## Searching crystals that contain zinc for a target elastic constant C33

Among 12 crystals that contain zinc, we look for one with an elastic constant C33 of 106 GPa, to within 7 GPa. Candidates are calculated one after another with SevenNet-l3i5 in SevenNet. From earlier calculations, the candidates have the following formation energies:

| candidate | structure | formation energy (eV/atom) |
|---|---|---|
| Zn4SiGeO8 | P3m1 | -1.67 |
| ZnAlW2 | P4/mmm | 0.16 |
| Zn5Cd2SeS6 | R3m | -0.73 |
| Sc2ZnGeN4 | P-6m2 | -0.68 |
| MgZnSi2O6 | R3 | -2.41 |
| Mg2Zn3O5 | R3m | -1.90 |
| ZnIn2SnO6 | R-3 | -1.47 |
| Zn4TeSeS2 | P3m1 | -0.65 |
| Lu4Zn2CuIr | R-3m | -0.52 |
| ZnSnO3 | R32 | -1.50 |
| MgZn4Se5 | R3m | -0.82 |
| ZnCu2GeSe4 | I-4 | -0.37 |

For crystals that contain zinc, earlier results link formation energy and elastic constant C33: where the formation energy is higher, the elastic constant C33 is mostly lower. This trend guides the choice.

For the first candidate, Zn5Cd2SeS6, the result is 117 GPa. The value exceeds the target. A crystal with a higher formation energy is next, Zn4TeSeS2 with -0.65 eV/atom, and it gives 104 GPa. Its value matches the target of 106 GPa within the tolerance, so this is the crystal we were looking for.